For GeC (P6_3mc), the strain along [0001] under uniaxial stress is adjusted until the band gap comes to 2.005 eV, within 0.020 eV. The band gap is calculated with r2SCAN in the unnamed code. Runs are available only at -4.5, -3, -1.5 and 0 %.

The search starts at -1.5 %. The result is 2.400 eV. This is above the target. A second run at 0 % is needed to see the trend. It gives 2.432 eV. The direction was wrong. At -3 %, on the other side, the result is 2.208 eV. From a straight line through the last two runs, the target lies at about -5.7 %. At -4.5 %, the nearest setting, the result is 1.992 eV. This value lies close enough to the target of 2.005 eV. The search is complete.

The table below lists all runs described above, in the order in which they were made.

| strain (%) | band gap (eV) |
|---|---|
| -1.5 | 2.400 |
| 0 | 2.432 |
| -3 | 2.208 |
| -4.5 | 1.992 |